At which biaxial strain in the (010) plane does the volume per atom of InTlTeSe (Ima2) reach 29.211 Å³, within 0.070 Å³? Answered by PET-OMAD-S calculations in UPET. Settings other than -2, -1, 0, +1 and +2 % cannot be run.

The first setting, 0 %, gives 29.496 Å³. The value is too high. Since stretching a crystal usually gives it more volume, the next setting is −2 %, which gives 28.846 Å³. By a linear estimate the target lies at about −0.9 %. Next run at −1 %, the nearest setting: 29.168 Å³. That meets the target of 29.211 Å³ within tolerance after three runs. Search complete.